**Finding a crystal with a given maximum zone-centre phonon frequency without LO shift among crystals of space group P6/mmm**

Here the question is which of 14 crystals of space group P6/mmm reaches a maximum zone-centre phonon frequency without LO shift of 641.49 cm⁻¹ within 30.00 cm⁻¹, answered by calculating one candidate at a time with LDA in CP2K 2026.2. Listed below is the mean nearest-neighbour distance for each candidate, as known from earlier calculations.

| candidate | mean nearest-neighbour distance (Å) |
|---|---|
| LaGe2 | 2.77 |
| KZn9Co2 | 2.46 |
| YB2 | 2.14 |
| VB2 | 1.89 |
| RbC8 | 1.61 |
| KBi4IO6 | 2.34 |
| LaGa2 | 2.72 |
| KAl9Co2 | 2.48 |
| YSi2 | 2.56 |
| SnSb | 3.03 |
| YGa2 | 2.62 |
| LaHg2 | 3.03 |
| MoB2 | 1.95 |
| LaCu2 | 2.66 |

Earlier results for crystals of space group P6/mmm show that those with a larger mean nearest-neighbour distance mostly have a lower maximum zone-centre phonon frequency without LO shift. This trend guided the choice of candidates. First in line is VB2, yielding 953.57 cm⁻¹. As the value is above the target, KBi4IO6 is chosen next for its larger mean nearest-neighbour distance of 2.34 Å, and it gives 658.32 cm⁻¹. Hence this crystal is the one being looked for, and no further candidates need to be examined.